At which pressure does the volume per atom of Sc4Ga3BN8 (Pm) reach 11.908 Å³, within 0.020 Å³? We answer this with PET-OMat-S calculations in UPET 0.3.1. The calculations can be set up for the following settings and no others: 0, 1.5, 3 and 6 GPa.

At 3 GPa, the first calculation yields 12.143 Å³. It is known that pressure lowers the volume per atom. The value so far is too high, so the next run uses 6 GPa, with a result of 11.909 Å³. This meets the target of 11.908 Å³ within the tolerance, and the search stops.